Here's the question. We have 13 crystals that contain oxygen. Which one has a density of 5.29 g/cm³, within 0.20 g/cm³? We calculate the density with PBE in VASP, one candidate at a time.

First, the mean atomic mass. We already have it for all of them:

| candidate | mean atomic mass (u) |
|---|---|
| AsO (zinc blende) | 45 |
| TaAlO4 (Cmmm) | 45 |
| Zr2OF2 (P4/mbm) | 47 |
| PrScO (Fmm2) | 67 |
| SnO2 (P-1) | 50 |
| Hg2O (Cmcm) | 139 |
| Zr2Pb2O3 (I4/mmm) | 92 |
| ZrPb2O3 (P4/mmm) | 92 |
| GaO4 (P-43m) | 27 |
| Hf2O3 (P1) | 81 |
| Ga3O (Cu3Au type) | 56 |
| CaMg3Si4O12 (C2) | 21 |
| SnPbO2 (Pmma) | 89 |

Earlier results on crystals that contain oxygen tell us something. Mean atomic masses and densities mostly rise together there. A higher mean atomic mass points to a higher density. That guides the search.

1. Let's begin with AsO. We get 4.58 g/cm³.
2. That's below the target. We go for a higher mean atomic mass: Ga3O, with 56 u. Result: 5.82 g/cm³.
3. From the last two points, a straight line gives a mean atomic mass of roughly 51 u. SnO2 is closest among the rest, at 50 u. We get 5.12 g/cm³.

This crystal fits. The search ends here.